Finding the share of In replaced by Ga that gives In2AsN (Pmn2_1) a target mean nearest-neighbour distance

This page tracks a search for the share of In replaced by Ga that brings the mean nearest-neighbour distance of In2AsN (Pmn2_1) to 2.19 Å within 0.01 Å, with each run done in VASP at the PBE level. Runs are only possible at the following settings: 0, 25, 50, 75 and 100 %.

A first run at 100 % comes out at 2.11 Å.

Since the extreme setting we began with gave a value that was too low, the search could only proceed in one direction. Running 50 % next gave 2.18 Å. This meets the tolerance, and the search is finished.